# Which pressure gives In2Pt (antifluorite) the lattice parameter a we want

So for In2Pt (antifluorite), we're looking for the pressure where the lattice parameter a comes out at 6.431 Å, within 0.004 Å. The runs are SevenNet-0, done in SevenNet. The choices are 0, 1, 2, 3 and 4 GPa. Those are the only settings we can run.

At 0 GPa, the result is 6.487 Å. That's our starting point. The last value was too high. We know pressure usually shortens the lattice parameters. That tells us the side to search. 1 GPa is next, and it gives 6.463 Å. The straight line through the last two results reaches the target near 2.3 GPa. So next is 2 GPa, the closest we have. That gives 6.440 Å. Still short of the target. We go further, to 3 GPa. There it's 6.419 Å. So the search ends without a match. The target is 6.431 Å. It sits between 2 GPa and 3 GPa. There is no setting between those two. The best we have is 2 GPa, which gives 6.440 Å. A linear estimate puts the target at about 2.4 GPa.

Let's put all the runs in one table, first to last.

```
pressure (GPa)  a (Å)
0               6.487
1               6.463
2               6.440
3               6.419
```